The aim is to find the biaxial strain in the (001) plane at which TiO2 (I4_1/amd) has a strain normal to the plane of −0.990 %, within 0.100 %. Method: Buckingham in LAMMPS. The available settings are -1.6, -0.8, +0.8 and +1.6 %, and no others can be run.

At +1.6 % the result is −1.418 %.

So far the result is too low. Because a crystal that is stretched in a plane usually gets thinner across it, the search moves to +0.8 %, which gives −0.750 %.

No available setting reaches −0.990 % within the tolerance. The results for +0.8 % and +1.6 %, which are neighbours, enclose it. Of these, +0.8 % is closer, giving −0.750 %. Drawing a straight line between them, the target is met near +1.09 %.